MgCdTeS (P3m1): vary biaxial strain in the (0001) plane until the volume per atom is 27.7 Å³ (tolerance 0.1 Å³). Calculated with PET-OMAD-S using UPET. Runs are available only at -3.6, -2.4, -1.2 and 0 %.

Initial setting 0 %, result 28.4 Å³.

Value so far is too high. Since stretching a crystal usually gives it more volume, the next setting is −1.2 %, which gives 28.1 Å³.

Estimate by straight line: −2.8 %. Next run at −2.4 %: 27.7 Å³.

This is within the tolerance around the target of 27.7 Å³, so the search ends here after three runs.